## Screening crystals that contain chlorine by maximum zone-centre phonon frequency without LO shift

The aim was to find, among 14 crystals that contain chlorine, one whose maximum zone-centre phonon frequency without LO shift is 719 cm⁻¹ to within 20 cm⁻¹, calculating candidates one after another with PET-OMAD-S in UPET. Earlier calculations give the bulk modulus of each candidate, listed below.

| candidate | structure | bulk modulus (GPa) |
|---|---|---|
| LiPdClO6 | P312 | 75.6 |
| Mg4PCl5 | P-62m | 35.8 |
| Ca2PCl | R-3m | 37.1 |
| Ba2Hf2P3Cl3 | P-6m2 | 32.3 |
| CsGeI2Cl | Pmmm | 20.8 |
| Na4TlBrCl4 | R-3m | 22.7 |
| K3BrCl2 | I4/mmm | 16.8 |
| NaAgCl2 | Amm2 | 32.6 |
| Zn2Ge2N3Cl3 | R3 | 101.8 |
| Cs5Br4Cl | I4/m | 12.9 |
| Ca4CCl4 | I4/mmm | 50.6 |
| Sr2BN2Cl | R-3m | 49.2 |
| MgAg6Cl8 | Fm-3m | 45.6 |
| Ca6As2Br3Cl3 | P-4m2 | 38.9 |

In earlier results for crystals that contain chlorine, the maximum zone-centre phonon frequency without LO shift was mostly higher where the bulk modulus was higher. The search uses this as a guide.

The search began with Ca4CCl4, with a result of 421 cm⁻¹. The value is below the target, and the next candidate therefore has a higher bulk modulus. For LiPdClO6, with 75.6 GPa, the result is 716 cm⁻¹. This is within the tolerance, so the crystal sought has been found after two runs.